The task: find, among 14 crystals that contain iron, a crystal whose maximum atomic spin moment comes within 0.09 μB of 2.23 μB. GPAW 26.7.0 computes one candidate after the other with WC. The table below shows the volume per atom of every candidate, taken from earlier calculations.

| candidate | structure | volume per atom (Å³) |
|---|---|---|
| FeB2 | P6/mmm | 7.15 |
| FePt | P4/mmm | 13.56 |
| Fe6SiGeB | P-6 | 10.84 |
| CrAlFe2 | Heusler | 11.10 |
| FeAg | P4/mmm | 14.35 |
| FePt | CsCl type | 13.84 |
| FeNiAs | P-62m | 12.08 |
| Fe2CoGe | F-43m | 11.32 |
| FeNiP | P-62m | 10.70 |
| VFe2Si | Heusler | 10.89 |
| FeCo | CsCl type | 11.11 |
| Fe3Ge | Cu3Au type | 11.68 |
| Fe6SiSn2 | P-62m | 13.54 |
| CrFe3 | P4/mmm | 11.06 |

Earlier results for crystals that contain iron show that those with a larger volume per atom mostly have a larger maximum atomic spin moment as well. This trend guides the choice of candidates.

We begin with FeB2, which gives 0.61 μB.

Too low. We turn to Fe6SiGeB, whose volume per atom is larger at 10.84 Å³, and obtain 2.17 μB.

With that, the search finds its crystal and ends.